## Which biaxial strain in the (0001) plane yields the wanted volume per atom in Co3NiSi3Ge (R3)

Which biaxial strain in the (0001) plane gives Co3NiSi3Ge (R3) a volume per atom of 11.525 Å³? A deviation of up to 0.030 Å³ is accepted. The volume per atom is calculated with PET-OMat-S in UPET 0.3.1. The choice of setting is limited to -2, -1, 0, +1 and +2 %.

The first setting tried is 0 %. It yields 11.367 Å³. So far the result is too low. We know that stretching a crystal usually gives it more volume. That points to +1 %, which gives 11.505 Å³. That is within the tolerance, so no further run is needed. Total: two runs.